The aim is the biaxial strain in the (001) plane at which BaZrO3 (cubic perovskite) has a density of 5.803 g/cm³, within 0.030 g/cm³. Runs with RPBE in Quantum ESPRESSO 7.5 are used to find it. The available settings are limited to -3, -1.5, 0, +1.5 and +3 %.

The run at 0 % comes first and gives 5.935 g/cm³.

So far the value was too high. The next setting, +3 %, lies on the side indicated by the fact that stretching a crystal usually lowers its density. Its result was 5.682 g/cm³.

A linear estimate from the last two results puts the target near +1.6 %. The closest setting is +1.5 %, which gives 5.808 g/cm³.

The target of 5.803 g/cm³ is met within the tolerance, and the search is complete.